I search 12 crystals of space group R3 for a minimum optical phonon frequency of 44.6 cm⁻¹, allowing 5.0 cm⁻¹. One candidate at a time, I compute the minimum optical phonon frequency with SevenNet-0 in SevenNet 0.13.0.

For every candidate the mean atomic mass is known beforehand:

| candidate | mean atomic mass (u) |
|---|---|
| ScIn3O6 | 48.5 |
| ScAlIn2O6 | 39.8 |
| LiTaNbAgO6 | 48.5 |
| Si3Ge3N8 | 29.6 |
| Li2HfWO6 | 47.2 |
| Sc3InO6 | 34.6 |
| FeSnBi2O6 | 68.9 |
| LiHf2InO6 | 57.5 |
| Mg2TiSiO6 | 22.1 |
| Cd2GeSnO6 | 51.2 |
| GaIn2BiS6 | 70.1 |
| Li2TaPO6 | 32.2 |

I choose using a trend from earlier results for crystals of space group R3: where the mean atomic mass is higher, the minimum optical phonon frequency is mostly lower.

1. I start with LiHf2InO6, whose minimum optical phonon frequency comes out as 100.3 cm⁻¹.
2. Too high. I move to a higher mean atomic mass and choose GaIn2BiS6 (70.1 u), which gives 42.0 cm⁻¹.

This is the crystal I was looking for, found after two runs.